### Finding the biaxial strain in the (001) plane that gives LaC2 (I4/mmm) a chosen density

Calculations with r2SCAN in the unnamed plane-wave code are used to answer one question: at which biaxial strain in the (001) plane does LaC2 (I4/mmm) reach a density of 5.146 g/cm³, within 0.020 g/cm³? The available settings are limited to -1.2, 0, +1.2 and +2.4 %. Other settings cannot be computed.

Our first run is at 0 %. It yields 5.264 g/cm³. Here the result is too high. Since stretching a crystal usually lowers its density, we can tell where to look rather than guess. The next run uses +1.2 %, and it yields 5.149 g/cm³. That value is near enough to the target, so we stop after two runs.